This section searches 12 crystals that contain selenium for one with a maximum zone-centre phonon frequency without LO shift of 296.9 cm⁻¹ to within 10.0 cm⁻¹, calculating the maximum zone-centre phonon frequency without LO shift of each candidate in turn with r2SCAN in the unnamed code. Values of the volume per atom from earlier calculations are given for each candidate in the table below.

| candidate | structure | volume per atom (Å³) |
|---|---|---|
| K3NaSe2O8 | P-3m1 | 15.777 |
| ZnCu2GeSe4 | I-4 | 21.767 |
| ZnCdTeSe | P3m1 | 28.729 |
| ZnCd3Se2S2 | Cmm2 | 25.448 |
| AlGaCu2Se2S2 | C2 | 20.024 |
| HfGeSe4 | I4_1/a | 22.830 |
| GaSe | Pnnm | 26.300 |
| TiSe | WC type | 17.099 |
| Al3AgAs2Se2 | P-4m2 | 23.797 |
| CdSnPb2Se4 | R3m | 27.232 |
| Zn3HgTe2Se2 | P3m1 | 27.224 |
| As2SeO2 | I4/mmm | 14.268 |

In earlier results for crystals that contain selenium, volume per atom and maximum zone-centre phonon frequency without LO shift mostly move in opposite directions, with a larger volume per atom corresponding to a lower maximum zone-centre phonon frequency without LO shift. Candidates are chosen accordingly.

1. The first candidate is K3NaSe2O8. Its maximum zone-centre phonon frequency without LO shift comes out as 929.5 cm⁻¹.
2. Since the result exceeds the target, the search turns to ZnCdTeSe, whose volume per atom is larger, at 28.729 Å³. Its result is 182.5 cm⁻¹.
3. From the last two results, a linear estimate places the target at a volume per atom of about 26.745 Å³. The candidate nearest to this is GaSe, with a volume per atom of 26.300 Å³. It gives 297.3 cm⁻¹.

This meets the target within the tolerance, and the search among the crystals ends here.